The aim is to find the thickness of a film with (110) faces for which BeSe (zinc blende) has an ionisation energy of 6.25 eV, with a tolerance of 0.02 eV. Each run is a calculation with LDA in VASP. Results can be looked up for the settings 3.6, 5.4, 7.2 and 9 Å, but not for any intermediate setting.

At 7.2 Å, the first run gives 6.18 eV.

This value is too low. With only one run we cannot tell in which direction to move, so we try 3.6 Å next and get 6.47 eV.

The target lies between the results at 3.6 Å and 7.2 Å, so the next run is at 5.4 Å, between the two. It gives 6.24 eV.

Since this is within the tolerance, the search is complete.